# Crystals of space group P4/nmm that contain oxygen screened by lattice parameter a

Which of 10 crystals of space group P4/nmm that contain oxygen had a lattice parameter a of 3.7658 Å, to within 0.0100 Å, was determined by calculating one candidate at a time with vdW-DF-cx in SIESTA.

The candidates and their known values of mean atomic mass were as follows.

| candidate | mean atomic mass (u) |
|---|---|
| LiLaSO | 48 |
| Bi2S2O | 100 |
| GeSnO2 | 56 |
| ZnGeO2 | 43 |
| YClO | 47 |
| LiBiSO | 66 |
| PbO | 112 |
| LaBiS2O | 86 |
| CuGeO2 | 42 |
| LiTlSO | 65 |

For crystals of space group P4/nmm that contain oxygen, earlier results showed that the lattice parameter a was mostly larger where the mean atomic mass was higher. The search made use of this.

1. First, Bi2S2O was calculated, giving 3.9927 Å.
2. The result exceeded the target, and GeSnO2, whose mean atomic mass was 56 u, was chosen for its lower mean atomic mass. It gave 3.7590 Å.

With this result, the crystal that had been sought was found after two runs.